**Tuning the mean nearest-neighbour distance of Fe3CoNi5Pt3 (Pmm2) through the biaxial strain in the (001) plane**

At which biaxial strain in the (001) plane does the mean nearest-neighbour distance of Fe3CoNi5Pt3 (Pmm2) reach 2.534 Å, within 0.001 Å? We answer this with calculations using PBE in VASP. The runs are limited to -2.25, -1.5, -0.75 and 0 %.

The first run is at 0 %. It gives 2.557 Å. The result so far is too high. We know that stretching a crystal usually moves its atoms apart. So the next run uses -1.5 %. It gives 2.546 Å. The last change helped, but not enough. We go on to -2.25 %, which gives 2.533 Å. This value is close enough to the target. No further runs are needed.